The aim here is to find at which pressure the density of LaLuRu6Si4 (P6/mmm) comes to 9.104 g/cm³, within 0.010 g/cm³. I answer this with PBEsol calculations in VASP. Calculations can be carried out only at the following settings: 0, 1.5, 3 and 4.5 GPa.

My first run used 1.5 GPa and gave a value of 9.036 g/cm³. The value obtained so far was too low. Since pressure raises the density, I chose 4.5 GPa as the next setting, which gave 9.167 g/cm³. A linear estimate from the last two runs places the target near 3.1 GPa. I therefore ran at 3 GPa, the closest setting available, and obtained 9.102 g/cm³. This is close enough to 9.104 g/cm³ to fall within the tolerance, so no further runs were needed.